At which biaxial strain in the (001) plane does the band gap of Al2Ga2InAs5 (Cm) come to 1.31 eV? The answer is found by calculations with r2SCAN in VASP 6.6.1. A deviation of up to 0.01 eV is accepted. The available settings are limited to -2, -1, 0, +1 and +2 %.

The starting setting is +1 %. The calculated value there is 1.22 eV. The result lies below the target. The direction of change is not yet known. The next run, at 0 %, gives 1.28 eV. The direction was right, but the step was too small. A run at -1 %, further along, follows. The result is 1.33 eV. For -1 % and 0 %, the two results lie on opposite sides of 1.31 eV. These settings are neighbours, so no setting in between can be tried. Neither result is within the tolerance. The closer one is 1.33 eV, from -1 %. Linear interpolation gives an estimate of about -0.6 %.